This entry records a search over biaxial strain in the (111) plane for LiAu (CsCl type). The target is a density of 10.65 g/cm³, within 0.02 g/cm³, and each run is a PW91 calculation in GPAW 26.7.0. The available runs cover 0, +1, +2 and +3 % and nothing in between.

Starting at +3 %, I obtain 10.48 g/cm³.

With the value too low, I used what is known from physics: stretching a crystal usually lowers its density. That pointed me to +1 %, and the run gave 10.80 g/cm³.

By a linear estimate from the last two runs, the target lies near +1.9 %. I run the closest available setting, +2 %, and get 10.64 g/cm³.

That is close enough, so no further runs were needed.